The search covers 12 crystals that contain germanium and looks for a longitudinal speed of sound of 4.90 km/s, allowing 0.10 km/s. Candidates are calculated singly with PET-MAD-S 1.6, using UPET.

Earlier calculations already provide the mean nearest-neighbour distance for every candidate, and these values are collected in the following table.

```json
[
  {"candidate": "Si4Ge6SnPb (Pmm2)", "mean nearest-neighbour distance (Å)": 2.4446},
  {"candidate": "Li2MoGeS6 (R-3)", "mean nearest-neighbour distance (Å)": 2.3938},
  {"candidate": "Si3Ge5SnPb (P1)", "mean nearest-neighbour distance (Å)": 2.4628},
  {"candidate": "ZnGeN2 (R-3m)", "mean nearest-neighbour distance (Å)": 2.0767},
  {"candidate": "GeSn2Te2Se (P-3m1)", "mean nearest-neighbour distance (Å)": 3.0124},
  {"candidate": "SiGe5N8 (R-3m)", "mean nearest-neighbour distance (Å)": 1.9004},
  {"candidate": "Pd2Pt2Si3Ge (Pm)", "mean nearest-neighbour distance (Å)": 2.4407},
  {"candidate": "W2Si3Ge (Amm2)", "mean nearest-neighbour distance (Å)": 2.6041},
  {"candidate": "HfGe2SnO8 (I-4)", "mean nearest-neighbour distance (Å)": 1.8284},
  {"candidate": "GeSn2Pb (P-4m2)", "mean nearest-neighbour distance (Å)": 2.7530},
  {"candidate": "SiGeSn2 (R3m)", "mean nearest-neighbour distance (Å)": 2.5957},
  {"candidate": "HfCd2GeO6 (R3)", "mean nearest-neighbour distance (Å)": 1.9902}
]
```

Earlier results for crystals that contain germanium indicate that a larger mean nearest-neighbour distance mostly goes with a lower longitudinal speed of sound, and the workflow uses this to choose among the candidates.

The first calculation, for HfGe2SnO8, yields 6.54 km/s.

With the last result too high, ZnGeN2 is chosen next for its larger mean nearest-neighbour distance of 2.0767 Å. Its calculation gives 6.99 km/s.

Against the rule of thumb, the result for ZnGeN2 lies further from the target than before, so the mean nearest-neighbour distance does not account for everything. The search proceeds. Since the result lies above the target, a crystal with a larger mean nearest-neighbour distance is taken next: SiGeSn2, at 2.5957 Å, which gives 4.03 km/s.

A straight line through the last two results puts the target at a mean nearest-neighbour distance of about 2.4432 Å. Of the remaining candidates, Si4Ge6SnPb comes closest with 2.4446 Å, and it gives 4.79 km/s.

A linear estimate based on the last two results points to a mean nearest-neighbour distance of about 2.4227 Å, so Pd2Pt2Si3Ge, whose mean nearest-neighbour distance of 2.4407 Å is nearest among those left, is calculated next. It gives 4.88 km/s.

This crystal is therefore the one the search was looking for, and the search ends after five runs.